Finding the biaxial strain in the (001) plane that gives CaTiO3 (cubic perovskite) the volume per atom we want

This example shows how to search for the biaxial strain in the (001) plane that brings the volume per atom of CaTiO3 (cubic perovskite) to 11.252 Å³, within 0.020 Å³. Each run is a rigid-ion Morse calculation in LAMMPS. Each calculation has to use one of the settings listed here: -1, 0, +1 and +2 %.

We begin at 0 %, which gives 11.394 Å³.

With the value currently too high, we can use the fact that stretching a crystal usually gives it more volume. This points us to −1 %, which gives 11.264 Å³. That falls within the tolerance, and the search is complete.